# Searching crystals of space group P4/mmm for a target density

Which of 11 crystals of space group P4/mmm has a density of 5.2 g/cm³, within 0.2 g/cm³? The density is calculated for one candidate at a time. The calculations use SevenNet-l3i5 in SevenNet.

Each candidate comes with a known mean atomic mass. The values are listed here.

| candidate | mean atomic mass (u) |
|---|---|
| LiZr2BiO6 | 49 |
| Sr2HfNbO6 | 54 |
| Zr2SnPbO6 | 60 |
| NiRuGe2 | 76 |
| HfCoPt6 | 176 |
| Ba2TaFeO6 | 61 |
| Ca2TiRuO6 | 33 |
| Ba3TaRu2O9 | 63 |
| NbCo2Ru | 78 |
| Ca2ZrPbO6 | 47 |
| Mg2TiMnO6 | 25 |

Earlier results cover crystals of space group P4/mmm. In them, the density is mostly higher where the mean atomic mass is higher. This helps decide which candidate to try. The first candidate is Ba2TaFeO6. Its density comes out at 7.2 g/cm³. Too high. The next candidate needs a lower mean atomic mass. That is Ca2ZrPbO6, at 47 u. Its result is 5.3 g/cm³. This is the crystal we were looking for.